## Finding the pressure that gives Sb (Pm-3m) a chosen volume per atom

Using LAK in VASP, we look for the pressure at which Sb (Pm-3m) has a volume per atom of 30.615 Å³, give or take 0.040 Å³. Runs are limited to 0, 0.5, 1 and 1.5 GPa, and no other setting can be chosen.

At 0 GPa, the first calculation gives 31.493 Å³.

The current value is too high. Since pressure lowers the volume per atom, the next setting has to lie on the side that corrects this, which is 1 GPa. It gives 30.905 Å³.

From a straight line through the last two points, the target should lie near 1.49 GPa. The nearest setting we can use is 1.5 GPa, and it gives 30.633 Å³.

With that, the target is reached within the tolerance and the workflow stops.